Which of the 10 crystals of four elements reaches a maximum zone-centre phonon frequency without LO shift of 735.6 cm⁻¹, within 20.0 cm⁻¹? To answer this, LDA calculations in VASP are run for one candidate at a time. From earlier calculations, the volumes per atom of the candidates are as follows.

\begin{tabular}{lr}
\hline
candidate & volume per atom (Å³) \\
\hline
AlNiWMo (F-43m) & 13.71 \\
BaCdAsF (P4/nmm) & 21.70 \\
BaCaCl2F2 (P4mm) & 18.72 \\
Zr2SnPbO6 (Pmm2) & 13.97 \\
ScTaPb2O6 (P4/mmm) & 13.01 \\
Li2ZrMoO6 (R-3) & 10.46 \\
YZn3As2P (P-6m2) & 24.54 \\
La2AlGaO6 (R-3) & 10.96 \\
AlCd2AuSe4 (I-42m) & 25.26 \\
Li2TaNbN4 (C2/m) & 9.98 \\
\hline
\end{tabular}

In earlier results for crystals of four elements, the maximum zone-centre phonon frequency without LO shift is mostly lower where the volume per atom is larger. This is used to choose the next candidate. The first candidate is YZn3As2P, with a maximum zone-centre phonon frequency without LO shift of 392.9 cm⁻¹. Since the result is below the target, the next candidate has a smaller volume per atom. The choice is Zr2SnPbO6 (13.97 Å³), which gives 728.9 cm⁻¹. With this result, the crystal sought has been found.